The aim is to identify, among 11 crystals that contain tungsten, one with a density of states near the Fermi level of 0.552 states/eV per atom within 0.020 states/eV per atom. The candidates are calculated one after the other with LAK in VASP 6.6.1. Relaxation of the crystal structures had been carried out with PBE before the present calculations were made. The candidates are listed below together with their mean atomic mass, which is already known.

```
candidate  structure  mean atomic mass (u)
TaW5            Cmmm                 183.4
CuW           P4/mmm                 123.7
Nb3W4Mo         Cmm2                 138.8
TiW3CN3         P3m1                  81.7
WO2           rutile                  71.9
WP            I4_1md                 107.4
WSiC2           P3m1                  59.0
TaNb2WGe4        R3m                 105.1
Ti3Zn4W3        Amm2                  95.7
ReWO6         P4/mmm                  58.3
NbW2C3          Immm                  82.8
```

In earlier results for crystals that contain tungsten, the density of states near the Fermi level mostly rises with the mean atomic mass, a higher mean atomic mass going with a higher density of states near the Fermi level. This trend guides the selection. As the first candidate, TaNb2WGe4 is taken. Its density of states near the Fermi level comes out as 0.481 states/eV per atom. To raise the result, a crystal with a higher mean atomic mass is required, and WP, with 107.4 u, is selected. It gives 0.500 states/eV per atom. A crystal with a higher mean atomic mass is needed because the last value is too low. The choice falls on CuW (mean atomic mass 123.7 u), which gives 0.801 states/eV per atom. It is expected, on the evidence of the completed runs and of the search rule, that the wanted crystal has a mean atomic mass between 107.4 u and 123.7 u. No untried candidate is found in this interval, so the search ends here. Of the crystals computed, WP came closest, with 0.500 states/eV per atom.